Using GPAW 26.7.0 with PBEsol, several runs were made to find the shear strain between [001] and [110] at which BaTiO3 (cubic perovskite) has a minimum direct gap of 1.766 eV, allowing a difference of 0.009 eV. It should be kept in mind that runs are possible only at 0, +1.2, +2.4 and +3.6 %.

At 0 %, the first calculation gives 1.885 eV.

Since the first result was too high and it came from the setting at the very end of the range, the search had to move in the only direction left. This led to +1.2 %, which gave 1.827 eV.

Drawing a straight line through the last two results puts the target at about +2.5 %. The closest available setting is +2.4 %, and there the value is 1.767 eV.

This meets the target of 1.766 eV within the tolerance, and the search ends.